The thickness of a film with (10-10) faces required for a target ionisation energy in InSb (wurtzite)

To locate the thickness of a film with (10-10) faces that brings the ionisation energy of InSb (wurtzite) to 4.896 eV (tolerance 0.010 eV), we carried out a series of HSE06 calculations with VASP 6.6.1. These calculations were performed on structures relaxed earlier with PBE. Calculations are available only at the following settings: 4, 8.1, 12.1 and 16.2 Å.

The first run, at 8.1 Å, gives 4.964 eV.

This is too high, and since the direction of change is not yet known, a second run was made at 12.1 Å. It gives 4.900 eV.

The result is within the tolerance, so no further runs were required.